This entry searches for the pressure at which the density of SrSiSb (R3) is 4.44 g/cm³, allowing 0.01 g/cm³. PET-MAD-S 1.6 calculations in UPET 0.3.1 supply the values. For reference, the settings that can be run are 0, 0.5, 1 and 1.5 GPa. Values in between cannot be computed directly.

Starting at 0 GPa, the calculation gives 4.39 g/cm³. So far the result is too low. It is known that pressure raises the density. That points to 1 GPa as the next setting, and it gives 4.49 g/cm³. The straight line through the two latest points crosses the target at roughly 0.50 GPa. At 0.5 GPa, the nearest setting, the value is 4.44 g/cm³. The result is within the tolerance, so no further runs are needed. The search took three runs in total.